Calculations with PET-MAD-S 1.6 in UPET are used to track down the shear strain between [100] and [010] at which the mean nearest-neighbour distance of ZrTi3Si3Ge (Pm) comes to 2.517 Å, allowing a margin of 0.001 Å. Runs are available at 0, +1.8, +3.6 and +5.4 % and at no other settings.

The search begins at 0 %, where the result is 2.526 Å.

The search began at the edge of the range, where the result turned out too high. That narrowed the options to settings on one side only, and the following run, with +1.8 %, gives 2.517 Å. That is within the tolerance, so the search ends there, after two runs.